This example shows how to search 13 films that contain oxygen for an electron affinity of 2.0 eV, to within 0.1 eV, by calculating the electron affinity of one candidate at a time with LAK in VASP. A separate method, PBEsol, was used to relax the crystal structures before these calculations were run.

Earlier calculations give the band gap for every candidate, as shown here.

\begin{tabular}{lrrr}
\hline
candidate & crystal structure & film & band gap (eV) \\
\hline
CaMnO3(100) & Pnma & 7.9 Å & 0.5 \\
InAgO2(11-20) & R-3m & 9.9 Å & 0.9 \\
SnSiO4(010) & Cmmm & 9.7 Å & 2.0 \\
Mg2SnO4(010) & Pbam & 14.7 Å & 3.9 \\
Ge3Sn3Se4O8(001) & – & 8 Å, Se at the surface & 0.5 \\
AlGaCu2O4(001) & Pnnm & 7.3 Å & 1.3 \\
ZrO2(001) & P2\_1/c & 10.4 Å & 4.0 \\
InAgGe2O6(11-20) & R-3 & 10.4 Å & 1.7 \\
MgO(110) & rock salt & 4.5 Å & 1.8 \\
Mg3ZnSnO5(100) & – & 9 Å, Sn at the surface & 1.1 \\
MgV2O6(110) & C2/m & 9.8 Å & 2.8 \\
SiGeO4(001) & P2\_1/c & 4.7 Å & 5.3 \\
Al2O3(0001) & R-3c & 6.5 Å & 5.9 \\
\hline
\end{tabular}

In earlier results for films that contain oxygen, the band gap and the electron affinity mostly move in opposite directions, with a larger band gap going with a smaller electron affinity. This tells us which candidate to pick.

We begin with InAgO2(11-20), which gives an electron affinity of 4.4 eV. Since the value is too high, we look for a larger band gap. ZrO2(001) has 4.0 eV, and its result is 3.5 eV. That is too high, so we pick a crystal with a larger band gap: Al2O3(0001), whose band gap is 5.9 eV. It gives 1.6 eV. The last two results define a straight line that reaches the target at a band gap of about 5.5 eV. SiGeO4(001), with 5.3 eV, is the closest of the remaining crystals, and it gives 3.4 eV. Let us take stock after four runs. The results and the rule we followed both point to band gap between 5.3 eV and 5.9 eV for the crystal we are looking for. Unfortunately, no untried candidate lies in that window, and so we stop. For the record, Al2O3(0001) came closest, with 1.6 eV.